Using PBEsol in VASP, we searched for the pressure at which the lattice parameter c of CoSe (NiAs type) equalled 5.0796 Å within 0.0030 Å. Calculations were limited to the settings 0, 1.5, 3 and 6 GPa.

A first run was made at 0 GPa. It gave 5.1033 Å. Given a value that was too high, and given that pressure usually shortens the lattice parameters, the search moved to 1.5 GPa. The calculation returned 5.0884 Å. According to a straight line through the two latest points, the target lay near 2.4 GPa. A run at 3 GPa, as close to this as possible, gave 5.0739 Å. The search stopped at the neighbouring settings 1.5 GPa and 3 GPa. Their results enclosed the target of 5.0796 Å, yet neither came within the tolerance. Of the two, 3 GPa came closer, giving 5.0739 Å. Interpolating in a straight line gave an estimate of about 2.4 GPa.